This search covers 10 crystals that contain lead. The target is a minimum direct gap of 2.82 eV, within 0.10 eV, calculated with LDA in GPAW 26.7.0 for one candidate at a time. The structures used were those relaxed previously with PBEsol, a separate method. Known values of the mean atomic mass for the candidates are as follows.

| candidate | structure | mean atomic mass (u) |
|---|---|---|
| CdPb5Te6 | C2/m | 159.50 |
| TiSnPb2O6 | P4/mmm | 67.70 |
| Pb8Te7S | Pmmm | 161.43 |
| MgAl4PbO8 | F-43m | 33.39 |
| PbZrO3 | I4/mcm | 69.28 |
| BaHf2PbO6 | P4/mmm | 79.75 |
| Pb2TeSe | R-3m | 155.24 |
| ZrTiPb2O6 | P4/mmm | 64.95 |
| LiPbBr3 | cubic perovskite | 90.77 |
| ZrPb2O6 | P-3m1 | 66.85 |

For crystals that contain lead, previous results indicate that the minimum direct gap is mostly smaller where the mean atomic mass is higher. Candidates are chosen accordingly.

First, ZrTiPb2O6 is calculated, giving 1.60 eV.

The result falls short of the target, so the search turns to a lower mean atomic mass. With MgAl4PbO8, whose mean atomic mass is 33.39 u, the value is 2.85 eV.

The crystal therefore meets the requirement, and the search stops after two runs.